I want the band gap of Mg2Zn3O5 (Imm2) to come to 1.393 eV, within 0.004 eV, and I search for the strain along [100] under uniaxial stress that achieves this with PBEsol calculations in GPAW 26.7.0. I can only run the calculations at -2, -1, 0, +1 and +2 %, so the answer must be picked from these settings.

I start at 0 % and get 1.353 eV. Too low, but from one point I do not know which way to move. A second run at -1 % gives 1.332 eV. Drawing a straight line through the last two results, I expect the target near +1.9 %. I run the closest available setting, +2 %, and get 1.395 eV. This is within the tolerance of the target, so I stop here after three runs.